### Selecting among films with (11-20) faces by their surface energies

This search targets a surface energy of 0.59 J/m² (within 0.10 J/m²) among 12 films with (11-20) faces. I calculate candidates one by one with r2SCAN in VASP 6.6.1.

Earlier calculations give the mean nearest-neighbour distance for each candidate, as summarised below.

| candidate | crystal structure | film | mean nearest-neighbour distance (Å) |
|---|---|---|---|
| ScCu2IN2(11-20) | P-6m2 | 4.8 Å | 2.055 |
| CdPbSeS(11-20) | R3m | 4.0 Å | 2.594 |
| MgZnTe2(11-20) | R3m | 6.6 Å | 2.643 |
| CoPtO2(11-20) | R-3m | 4.2 Å | 1.883 |
| Si3C(11-20) | P3m1 | 5.1 Å | 1.941 |
| In2SbP(11-20) | P3m1 | 8.9 Å | 2.601 |
| TiSi3C4(11-20) | P3m1 | 4.7 Å | 1.835 |
| GePb3C2(11-20) | P3m1 | 5.9 Å | 2.179 |
| ZrB2(11-20) | P6/mmm | 4.7 Å | 2.010 |
| ZnSiN2(11-20) | P3m1 | 9.1 Å | 1.758 |
| BaNa2S2(11-20) | P-3m1 | 13.6 Å | 2.831 |
| CdSnPbTe3(11-20) | P3m1 | 4.4 Å | 2.909 |

Since earlier results for films with (11-20) faces mostly pair a larger mean nearest-neighbour distance with a lower surface energy, I use the mean nearest-neighbour distance to pick which candidate to try.

The first candidate is TiSi3C4(11-20), for which I obtain 2.61 J/m².

Too high. A crystal with a larger mean nearest-neighbour distance comes next, namely MgZnTe2(11-20) at 2.643 Å, which gives 0.36 J/m².

A straight line through the last two results puts the target at a mean nearest-neighbour distance of about 2.560 Å. Of the remaining candidates, CdPbSeS(11-20) (2.594 Å) comes closest and gives 0.17 J/m².

Against expectation, CdPbSeS(11-20) moves the result away from the target. The mean nearest-neighbour distance clearly does not tell the whole story. Since the value is too low, the next candidate should have a smaller mean nearest-neighbour distance. I take GePb3C2(11-20) (2.179 Å), which yields -0.03 J/m².

Contrary to the rule of thumb, GePb3C2(11-20) lies further from the target, which shows that the mean nearest-neighbour distance alone does not decide the outcome. With the result below the target, I move to Si3C(11-20), whose mean nearest-neighbour distance of 1.941 Å is smaller. The calculation gives 1.04 J/m².

The last two results, joined by a straight line, place the target at a mean nearest-neighbour distance of roughly 2.041 Å. I take ScCu2IN2(11-20), whose mean nearest-neighbour distance of 2.055 Å is closest, and obtain 0.60 J/m².

This crystal matches the target of 0.59 J/m² within the tolerance, so it is the one I was looking for. The search took six runs.